Our task is to find the share of P replaced by As at which Be2SiGeP4 (I-4) has a mean nearest-neighbour distance of 2.238 Å, within 0.005 Å. Calculations with r2SCAN, run in VASP 6.6.1, will answer it. Only the settings 0, 25, 50, 75 and 100 % are open to calculation, and no values in between can be tried.

The search opens with a run at 0 %, which gives 2.201 Å. An extreme setting was used first, and it produced a value below what we want. The search can only go one way from there. The next run, with 25 %, gives 2.211 Å. The last two points, joined by a straight line, reach the target at about 93 %. At 100 %, the nearest setting, the result is 2.292 Å.

A straight line through the last two runs reaches the target at about 50 %. The nearest setting available is 50 %, which gives 2.224 Å. The target is caught between 50 % and 100 %. A run at 75 %, in between, gives 2.239 Å. We have our answer: 75 %, giving 2.239 Å. It took five runs to get there.